At what strain along [1-100] under uniaxial stress does the volume per atom of CdSnP2 (R3m) come to 25.21 Å³, within a tolerance of 0.01 Å³? This is settled by calculations at the PBEsol level in VASP 6.6.1. Calculations are, however, available only at -2.4, -1.6, -0.8 and 0 %, so the answer must be drawn from these settings alone.

Starting at 0 %, one obtains 25.32 Å³. -0.8 % is the setting taken next. The reasoning is straightforward: the value is at present too high, and stretching a crystal usually gives it more volume. At -0.8 % the calculation gives 25.27 Å³. On a linear estimate, the target should be met at approximately -1.76 %. The closest setting on offer is -1.6 %, and there the result is 25.21 Å³. The result lies within the tolerance, so no further runs are needed.